Which of 11 crystals that contain arsenic has a Debye temperature of 350.77 K, within 7.00 K? To find out, the Debye temperature is calculated with PBE in the unnamed code for one candidate at a time.

Before the search begins, the mean atomic mass is known for all candidates. The values are listed below.

```
candidate      structure  mean atomic mass (u)
Ba2Cd2BiAsF2      P2_1/m                 102.7
MgGeAs2           Pna2_1                  61.7
Ga2AsP             P-4m2                  61.3
Al2In2AsP3          Cmm2                  56.4
Ga2In2AsP3          Cmm2                  67.1
Al2AsP               R3m                  40.0
GaIn3As2P2          Fmm2                  78.2
In6SbAs5              Pm                  98.8
AlGaAsP       I2_12_12_1                  50.7
Al6As5P               Cm                  47.3
Zn2Ge2As3P            C2                  66.5
```

Among crystals that contain arsenic, a higher mean atomic mass mostly goes with a lower Debye temperature, as earlier results show. This tells us which candidates to try first. The first candidate is In6SbAs5. Its Debye temperature is 222.66 K. Too low. Following the rule of thumb, we move to a lower mean atomic mass and calculate Ga2In2AsP3 (67.1 u), which gives 324.18 K. A linear estimate based on the last two points places the target at a mean atomic mass of roughly 58.8 u. We therefore calculate Al2In2AsP3, whose mean atomic mass of 56.4 u is closest, and obtain 350.93 K. This is close enough to the target of 350.77 K, so this is the crystal we set out to find.